# The estimated Vickers hardness of crystals of space group Cm: a targeted screening

This search looks among 10 crystals of space group Cm for one whose estimated Vickers hardness is 10 GPa within 1 GPa, calculating candidates one by one with PET-OMAD-S in UPET.

For each candidate, the mean nearest-neighbour distance has already been calculated, and these values are collected in the following table.

| candidate | mean nearest-neighbour distance (Å) |
|---|---|
| GaIn4BP6 | 2.33 |
| In5AsP4 | 2.55 |
| AlB4SbAs4 | 2.12 |
| Ga5AsP4 | 2.36 |
| Al5AsP4 | 2.38 |
| AlGaIn2Sb4 | 2.70 |
| Ga3SbAsP | 2.42 |
| AlGaIn4N6 | 2.03 |
| AlGaIn4P6 | 2.46 |
| Al5As3P2 | 2.40 |

Since earlier results for crystals of space group Cm show a larger mean nearest-neighbour distance mostly accompanying a lower estimated Vickers hardness, the search among them relied on this tendency. The first candidate is Ga5AsP4, whose estimated Vickers hardness comes out as 7 GPa. This is too low, so a crystal with a smaller mean nearest-neighbour distance comes next: AlGaIn4N6, whose mean nearest-neighbour distance is 2.03 Å. It gives 10 GPa. Its value matches the target of 10 GPa within the tolerance, so this crystal is the one the search was looking for.